## Tuning the band gap of GeSe (single layer) by share of Se replaced by S

Task: find the share of Se replaced by S at which the band gap of GeSe (single layer) reaches 1.322 eV, within 0.020 eV. Calculations with optB86b-vdW in VASP 6.6.1 answer this. These calculations used structures already relaxed with PBEsol. The available settings are 0, 25, 50, 75 and 100 %, and nothing in between can be run.

A first calculation at 50 % returns 1.117 eV. Below target. A second run at 75 % is needed to see the direction, and it gives 1.200 eV.

The last step went the right way but not far enough. Next comes 100 %, further on. It gives 1.312 eV. That is within the tolerance of the target, so the search ends.

For reference, the runs in the order they were carried out:

| share replaced (%) | band gap (eV) |
|---|---|
| 50 | 1.117 |
| 75 | 1.200 |
| 100 | 1.312 |